**Picking a crystal by ionisation energy among films that contain germanium**

The goal is an ionisation energy of 8.2 eV, within 0.1 eV. There are 12 films that contain germanium to choose from, and each is calculated with PBEsol in VASP 6.6.1 only when needed. For each candidate, the mean nearest-neighbour distance was obtained in earlier calculations. The values are collected here.

```
candidate          crystal structure   film  mean nearest-neighbour distance (Å)
Sc2Ge2Te3Se2(010)                 Cm  5.7 Å                               2.6577
CaLi2GeO4(100)                 I-42m  5.1 Å                               1.8591
GeS(11-20)                       R3m  9.4 Å                               2.3804
GeO2(0001)                    P3_121  7.6 Å                               1.7579
Si2GeC(100)                   Pmn2_1  8.5 Å                               1.9918
CdGeP2(11-20)                    R3m  4.0 Å                               2.3029
GeSnTeS(11-20)                   R3m  4.1 Å                               2.5582
Y2HfGeO7(010)                     Cm  4.6 Å                               1.8997
GeSnTeSe(11-20)                  R3m  6.3 Å                               2.6392
Si4GeC(010)                       Cm  3.6 Å                               1.9807
Sc2GeTe4(100)                  I-4m2  8.7 Å                               2.7901
GeSnS2(010)                       Cm  5.9 Å                               2.4264
```

To pick the next candidate, we use a trend seen in earlier results for films that contain germanium: a larger mean nearest-neighbour distance mostly comes with a lower ionisation energy. As a first candidate, GeSnTeSe(11-20) gives 4.6 eV. Too low. A smaller mean nearest-neighbour distance is needed, so GeO2(0001) (1.7579 Å) is next, giving 8.2 eV. So GeO2(0001) is the answer, with 8.2 eV, found after two runs.